Matching a wanted Young's modulus within crystals of space group F222

The task is to find which of 12 crystals of space group F222 reaches a Young's modulus of 52 GPa ±9 GPa. Candidates are run one by one with PET-OMat-S in UPET. Each candidate's formation energy, from earlier calculations:

| candidate | formation energy (eV/atom) |
|---|---|
| TiTaSi2Ge2 | -0.40 |
| ZrVSi4 | -0.43 |
| ZnCdP4 | -0.14 |
| ZnCdAs4 | -0.06 |
| InSn5 | 0.02 |
| VMoSi2Ge2 | -0.26 |
| TiVSi4 | -0.52 |
| TaNbSi4 | -0.51 |
| VSiGe | -0.28 |
| TiVSi2Ge2 | -0.37 |
| ZrNbSi4 | -0.53 |
| ZrHfSi4 | -0.51 |

The choice uses a trend from earlier results for crystals of space group F222: where the formation energy is higher, the Young's modulus is mostly lower.

I started with VMoSi2Ge2. Its Young's modulus comes out as 269 GPa. Too high. A higher formation energy should help, so InSn5 (0.02 eV/atom) comes next and yields 24 GPa. By a linear estimate the target needs a formation energy of about -0.01 eV/atom. I ran ZnCdAs4 (-0.06 eV/atom), the nearest remaining, and got 51 GPa. So this one matches 52 GPa, and the search ends here.